This entry seeks the biaxial strain in the (001) plane at which TiWO5 (Pmn2_1) has a band gap of 0.795 eV. A deviation of 0.010 eV is accepted. The runs use PBEsol in Quantum ESPRESSO. Runs are available only at the following settings: -0.5, 0, +0.5 and +1 %.

A first calculation at 0 % yields 0.696 eV. The value is too low. One run gives no direction. The second run, at +0.5 %, yields 0.790 eV. This is close enough to the target. No further runs are needed.